The target is a strain normal to the plane of -0.407 % for BaSn2PbO6 (Amm2), with a tolerance of 0.080 %. The biaxial strain in the (001) plane is varied between runs, each calculated with r2SCAN in VASP. At settings other than -1, -0.5, +0.5 and +1 %, no runs could be done.

The first run, at -0.5 %, gives 0.431 %.

The current result is too high, and a crystal that is stretched in a plane usually gets thinner across it. This fixes the side on which the next setting is chosen. At +0.5 % the calculation gives -0.398 %. This result is close enough to the target of -0.407 %, so the search stops here, after two runs in total.